We set out to find which of 12 crystals of space group R-3m has an elastic constant C11 of 73.92 GPa, within 2.00 GPa, calculating the elastic constant C11 with rev-vdW-DF2 in VASP for one candidate at a time. Earlier calculations have already given the formation energy for every candidate, and these values are collected in the following table.

```
candidate  formation energy (eV/atom)
La2GeBr2                      -1.6827
SnPbI4                        -0.8819
FeCl2                         -0.8427
MgGa2Se4                      -0.7718
MnCl2                         -1.1651
La2GeI2                       -1.4890
NiBr2                         -0.6019
CdCl2                         -1.2266
As2Te2Se                      -0.0715
CoCl2                         -0.6836
SnPbCl4                       -1.1948
AlSiTe                        -0.2479
```

Earlier results for crystals of space group R-3m show that those with a higher formation energy mostly also have a higher elastic constant C11, and this was used to guide the choice of candidates.

We began with MgGa2Se4 and obtained an elastic constant C11 of 81.77 GPa.

With the value above the target, we moved to SnPbI4, whose formation energy of -0.8819 eV/atom is lower, and found 25.85 GPa.

From a linear estimate based on the last two results we expected the target near a formation energy of -0.7873 eV/atom, so we took FeCl2, the closest remaining candidate at -0.8427 eV/atom, and obtained 74.86 GPa.

With this result the sought crystal had been found, and no further candidates were examined.